The longitudinal speed of sound of SiSn (Pmma) is to be brought to 4.825 km/s, within 0.004 km/s. The required strain along [001] under uniaxial stress is found by runs with PBEsol, done in Quantum ESPRESSO 7.5. Runs are possible only at -3, -2, -1 and 0 %.

A first run at 0 % gives 4.737 km/s.

Too low a value was returned by the first run. That run had been made at an extreme setting. For this reason the remaining candidates all lie on one side, and −2 % is taken next. The result is 4.816 km/s.

The target is approached but not reached. A run further on, at −3 %, gives 4.827 km/s.

This lies within the tolerance of the target. The search is finished after three runs.